Finding the biaxial strain in the (0001) plane at which SiC (P6_3mc) reaches a target mean nearest-neighbour distance

Which biaxial strain in the (0001) plane gives SiC (P6_3mc) a mean nearest-neighbour distance of 1.8956 Å, within 0.0010 Å? Runs with PET-OMAD-S in UPET are carried out until this is settled. Each run must use one of the following settings: -1, -0.5, 0, +0.5 and +1 %.

Starting at 0 %, the value comes out as 1.8856 Å. Because the current value is too low and stretching a crystal usually moves its atoms apart, the setting is moved accordingly. The run at +0.5 % gives 1.8918 Å.

The last two runs suggest, by a linear estimate, a setting of about +0.81 %. The closest one available is +1 %, and it yields 1.8953 Å. This agrees with the target of 1.8956 Å within the tolerance, which concludes the search after three runs.